# Finding the biaxial strain in the (0001) plane that gives Si3Ge3N8 (P31c) a set minimum direct gap

The minimum direct gap of Si3Ge3N8 (P31c) depends on the biaxial strain in the (0001) plane. We look for the setting that gives 3.402 eV, within 0.040 eV. Each run uses PBEsol in VASP 6.6.1. We can run the calculation only at 0, +1, +2 and +3 %.

The search starts at 0 %, with a result of 3.605 eV. The first run used a setting at one end of the range and gave a value that is too high. Only settings on one side remain. The next run therefore uses +2 %, which gives 3.136 eV. We draw a straight line through the last two results. It hits the target near +0.9 %. We run at +1 %, the closest setting, and get 3.384 eV. We are within the tolerance now, and the search stops after three runs.